**Which thickness of a film with (110) faces gives BN (zinc blende) the wanted minimum direct gap**

The aim is to find the thickness of a film with (110) faces at which BN (zinc blende) has a minimum direct gap of 4.32 eV, to within 0.10 eV. Calculations use HSEsol in the unnamed code. The crystal structures had been relaxed with PBE before these calculations. We can run the calculation at 3.8, 6.4, 9 and 11.5 Å, but not at any other setting.

We start at 9 Å and obtain 4.11 eV.

This is too low, and one run does not show which way to go. A second run at 6.4 Å gives 3.94 eV.

Reversing direction, the run at 11.5 Å returns 4.37 eV.

That meets the target of 4.32 eV within the tolerance. The search ends after three runs.